## Finding the biaxial strain in the (001) plane that gives Cd2SeS (P-4m2) a chosen mean nearest-neighbour distance

We want the biaxial strain in the (001) plane at which Cd2SeS (P-4m2) has a mean nearest-neighbour distance of 2.5703 Å, give or take 0.0010 Å, and find it with r2SCAN in VASP. Any answer must be taken from the settings that can actually be run, which are -3, -1.5, 0, +1.5 and +3 %.

The first run, at 0 %, gives 2.5839 Å. So far the result is too high, and we know that stretching a crystal usually moves its atoms apart. That points to -3 % as the next setting. It gives 2.5699 Å. That is close enough to the target of 2.5703 Å, and the search stops after two runs. If we interpolate between the runs, exactly 2.5703 Å corresponds to about -2.91 %.